### Finding the biaxial strain in the (001) plane that gives WO3 (P2_1/c) the volume per atom we want

So, for WO3 (P2_1/c): which biaxial strain in the (001) plane brings its volume per atom to 13.83 Å³, to within 0.01 Å³? We'll work it out with PBE, using CP2K. The runs are limited to -0.75, 0, +0.75 and +1.5 %, with nothing in between.

The first run, at 0 %, gives 14.00 Å³.

We know that stretching a crystal usually gives it more volume. With the current value too high, the sensible next step is -0.75 %, and that gives 13.83 Å³.

That's within the tolerance of the target, so we can stop here.